# Search for the pressure that sets the lattice parameter a of Nb4P2O (P-6m2)

Using PET-MAD-S 1.6 in UPET, runs at several settings of the pressure are made until the lattice parameter a of Nb4P2O (P-6m2) lies within 0.002 Å of 3.537 Å. The available settings are limited to 0, 2, 4 and 8 GPa.

We start at 0 GPa, which gives 3.547 Å.

Given that pressure usually shortens the lattice parameters and that the present value is too high, the next run uses 2 GPa. Its result is 3.538 Å.

At 2 GPa, with 3.538 Å, the result lies within the tolerance, and the search ends after two runs.